The aim is to find which of 12 crystals of space group Imm2 has a minimum direct gap of 1.2 eV, within 0.1 eV. The minimum direct gap is calculated with rSCAN in VASP 6.6.1, one candidate at a time. The crystal structures were relaxed beforehand with a different method, PBE.

Before the search, the mean atomic mass of all candidates is known. The values are given below.

```
candidate	mean atomic mass (u)
NaSe2N	49
AlIn4AsP4	69
LaLuAl2O6	46
NaS2N	25
LaAl2BiO6	50
Mg3ZnO4	25
Al3Ga2As2P3	46
AlGa2SbAs2	73
Al2Ga3As5	64
Al3Ga2Sb4As	78
Al2InAs2P	58
NaNO2	17
```

In earlier results for crystals of space group Imm2, those with a higher mean atomic mass mostly had a smaller minimum direct gap. The search relies on this trend when choosing candidates. The first calculation is made for Al3Ga2As2P3 and yields 1.9 eV. This is too high, so the next candidate should have a higher mean atomic mass: Al2InAs2P, with 58 u. It gives 1.6 eV. Drawing a straight line through the two most recent results points to a mean atomic mass near 74 u. Among the crystals left, AlGa2SbAs2, at 73 u, is nearest, and its result is 0.5 eV. A linear estimate from the last two results suggests a mean atomic mass of roughly 63 u. The closest remaining candidate is Al2Ga3As5 (64 u), which yields 1.2 eV. This is close enough to the target of 1.2 eV, and the search among the crystals ends here.